### Choice of strain along [010] under uniaxial stress to reach a specified volume per atom for Zr3MoN4 (Cmmm)

The aim is to find the strain along [010] under uniaxial stress at which the volume per atom of Zr3MoN4 (Cmmm) reaches 11.387 Å³, to within 0.009 Å³. This is answered with PBEsol calculations in the unnamed code. Only the settings -0.75, 0, +0.75 and +1.5 % are available for these runs.

The first run, at +0.75 %, gives 11.332 Å³. It is known that stretching a crystal usually gives it more volume. With the present value too low, the search therefore moves to +1.5 %, which returns 11.392 Å³. That lies within tolerance of the target of 11.387 Å³, and the search stops after two runs.